# Dependence of the density of CuS (P4_2/mmc) on biaxial strain in the (001) plane

Aim: to find the biaxial strain in the (001) plane at which the density of CuS (P4_2/mmc) reaches 4.33 g/cm³, within 0.01 g/cm³. Method: PET-MAD-S 1.6 calculations in UPET. No setting other than 0, +1, +2 and +3 % can be used in the runs.

First setting: 0 %. Result: 4.49 g/cm³. The current result is too high. It is known that stretching a crystal usually lowers its density, so the search moves to +2 %, where the value is 4.38 g/cm³. Estimate (straight line through the last two runs): about +2.9 %. Next run at +3 %, nearest available. Result: 4.32 g/cm³. With this result inside the tolerance, the search is concluded.